The aim is to find, among 10 crystals of three elements, one with an effective electron mass of 0.35 mₑ, within 0.04 mₑ. Candidates are calculated one at a time with PW91 in GPAW. LDA was used beforehand to relax the crystal structures.

Values of the minimum direct gap from earlier calculations are collected below for all candidates.

| candidate | minimum direct gap (eV) |
|---|---|
| LaScO3 (P3m1) | 3.92 |
| Ge2SiN4 (Pm) | 3.24 |
| Si4GeSn5 (Imm2) | 0.58 |
| LaInO3 (P3m1) | 1.82 |
| Zn6TeSe5 (R3) | 1.34 |
| K3NaS2 (Fd-3m) | 1.95 |
| LaYO3 (P3m1) | 4.46 |
| LaAlO3 (P3m1) | 2.89 |
| Sr2CaF6 (P-3m1) | 7.46 |
| MgZnSe2 (R3m) | 1.78 |

In earlier results for crystals of three elements, crystals with a larger minimum direct gap mostly show a larger effective electron mass, and the candidates are chosen accordingly.

LaScO3 is the first candidate. Its effective electron mass is 1.06 mₑ. Since the result is too high, Si4GeSn5 is chosen for its smaller minimum direct gap (0.58 eV). It gives 0.13 mₑ. The last two results, joined by a straight line, suggest a minimum direct gap near 1.37 eV. Next is Zn6TeSe5 (1.34 eV), the closest remaining, with 0.11 mₑ. Contrary to the rule of thumb, the value for Zn6TeSe5 is further from the target, so more than minimum direct gap matters. The search proceeds. LaAlO3 follows, as its minimum direct gap of 2.89 eV is larger and the last result was too low. The result is 0.40 mₑ. Too high. Next comes K3NaS2, whose minimum direct gap is smaller at 1.95 eV, and it gives 0.33 mₑ. That value lies within the tolerance, and the search among crystals ends here after five runs.